The aim of this search is to find the biaxial strain in the (001) plane at which the band gap of Si2GeO6 (C2) reaches 4.750 eV, within 0.004 eV. Each run is a PBE+D3 calculation in VASP 6.6.1. The crystal structures used here were relaxed beforehand with PBEsol. Only the settings -4.5, -3, -1.5 and 0 % can be computed.

A first run is made at -3 %. It gives 4.829 eV. The value is too high. Since one run alone does not tell which direction lowers it, a second run follows at 0 %, giving 4.748 eV. That is close enough to the target of 4.750 eV, and the search stops after two runs. Interpolating the results gives about -0.07 % as the setting where exactly 4.750 eV would be reached.